The transverse strain of SiGeO4 (Cmmm) as a function of strain along [100] under uniaxial stress

Target: a transverse strain of -0.132 % for SiGeO4 (Cmmm), within 0.030 %. Setting: strain along [100] under uniaxial stress. Method: PET-OMat-S+D3(BJ) in UPET 0.3.1. Calculations are available only at -2, -1, +1 and +2 %.

We start at +2 %. This gives -0.218 %.

So far the value is too low. The next setting is +1 %, chosen because a crystal that is stretched in one direction usually shrinks across it. It gives -0.115 %.

The target is reached within the tolerance. In total, two runs were made.